Magnetocrystalline anisotropy per volume of FeCo (CsCl type) as a function of strain along [001] under uniaxial stress

We want the strain along [001] under uniaxial stress that brings the magnetocrystalline anisotropy per volume of FeCo (CsCl type) to 0.35 MJ/m³. A deviation of up to 0.03 MJ/m³ is accepted. The runs use rVV10, in the unnamed code. The available settings are -0.8, 0, +0.8 and +1.6 %. No others can be run.

To begin, we take 0 %. This yields 0.00 MJ/m³. The value is below the target. To find out which way to move, we add a run at −0.8 %. This gives -0.18 MJ/m³. On a straight line through the last two results, the target lies at about +1.56 %. At +1.6 %, the nearest available setting, we get 0.34 MJ/m³. This meets the target of 0.35 MJ/m³. We stop here.